Which of the films that contain tellurium has the wanted electron affinity?

The task is to find, among 12 films that contain tellurium, a crystal whose electron affinity is 3.412 eV. A deviation of 0.040 eV is allowed. The calculations use r2SCAN in VASP, one crystal after another.

The table lists the band gap for each candidate. These values come from earlier calculations.

| candidate | crystal structure | film | band gap (eV) |
|---|---|---|---|
| GaTlTe2(100) | I4/mcm | 8.4 Å | 1.12 |
| HgTe(110) | zinc blende | 13.8 Å | 0.59 |
| InCuTe2(110) | I-42d | 4.5 Å | 1.21 |
| MgZn2Te3(100) | Imm2 | 6.5 Å | 2.18 |
| MgHg2Te3(100) | I-4m2 | 4.6 Å | 1.75 |
| BaTeS2(100) | P-42_1m | 10.8 Å | 1.33 |
| MgPb2Te2Se(110) | I4mm | 6.3 Å | 1.00 |
| ZnCdHgTe3(100) | Imm2 | 9.0 Å | 1.43 |
| BeCd4Te3Se2(010) | Cm | 6.5 Å | 2.04 |
| ZnHgTeSe(11-20) | P3m1 | 6.5 Å | 1.66 |
| Zn3Te2Se(11-20) | P3m1 | 6.4 Å | 2.08 |
| MgCd4Te4S(010) | Cm | 6.9 Å | 2.12 |

To choose, we look at earlier results for films that contain tellurium. There, a smaller electron affinity mostly goes with a larger band gap.

First we calculate GaTlTe2(100). This gives 4.533 eV. The result lies above the target. So we turn to MgZn2Te3(100), which has a larger band gap of 2.18 eV. Its value is 3.433 eV. This crystal meets the target of 3.412 eV. We stop after two runs.